At what biaxial strain in the (001) plane does TaAlPb2O6 (P4/mmm) reach a mean nearest-neighbour distance of 2.0632 Å, within 0.0005 Å? Calculations with PET-OMAD-S+D3(BJ) in UPET 0.3.1 can answer that, as follows. Runs can be set up at -1, -0.5, 0, +0.5 and +1 %, but not at any setting other than these.

A first run at +1 % comes out at 2.0739 Å. The value so far is too high. Since stretching a crystal usually moves its atoms apart, the next setting to try is 0 %, which gives 2.0689 Å. Drawing a straight line through the last two points puts the target near -1.14 %. I used -1 %, the closest available setting, and got 2.0630 Å. That is within tolerance of the target, so the search stops here.

Here are all the runs described above, in the order they were made:

| strain (%) | mean nearest-neighbour distance (Å) |
|---|---|
| 1 | 2.0739 |
| 0 | 2.0689 |
| -1 | 2.0630 |